Target: a band gap of 1.349 eV for HfSiC2 (P3m1), within 0.002 eV. Variable: strain along [1-100] under uniaxial stress. Method: LDA in VASP 6.6.1. The settings at which a run can be performed are 0, +1, +2 and +3 %, and no intermediate values are available.

The first run, at 0 %, gives 1.147 eV. Because the starting setting lies at the edge of the range and its result is too low, the remaining settings all lie on one side. Of these, +1 % is run next and yields 1.240 eV. The last two runs define a straight line that meets the target at about +2.2 %. At +2 %, the nearest setting available, the result is 1.345 eV. Continuing in the same direction, the next run is at +3 %. It gives 1.356 eV. Between +2 % and +3 % there is no further setting, and the target of 1.349 eV lies between their two results. Neither result is within the tolerance. The best available result is 1.345 eV for +2 %. A straight line through both results crosses 1.349 eV at about +2.4 %.